We want to find which of 12 crystals with the zinc-blende structure has a minimum direct gap of 3.34 eV, within 0.10 eV. We calculate the minimum direct gap for one candidate at a time with PBE0 in PySCF. We first relax all structures with PBE and then carry out the calculations on them. We already know the mean atomic mass of all candidates, as the following table shows.

```
candidate,mean atomic mass (u)
BAs,43
CdS,72
InAs,95
BN,12
CdTe,120
SiSn,73
SnC,65
BSb,66
CdSe,96
ZnTe,96
BP,21
ZnSe,72
```

The choice follows a trend from earlier results. In crystals with the zinc-blende structure, the minimum direct gap is mostly smaller when the mean atomic mass is higher.

1. Our first calculation treats ZnSe and gives a minimum direct gap of 2.67 eV.
2. Because the result is too low, we move to a lower mean atomic mass and choose SnC (65 u). Its result is 2.84 eV.
3. A linear estimate from the last two results points to a mean atomic mass of about 44 u. BAs comes closest among those left, with 43 u, and gives 4.83 eV.

The search toward the target of 3.34 eV ends without a match. Based on the results and the rule I follow, the mean atomic mass should lie between 43 u and 65 u, but none of the candidates I have not yet tried falls there. The closest value belongs to SnC: 2.84 eV.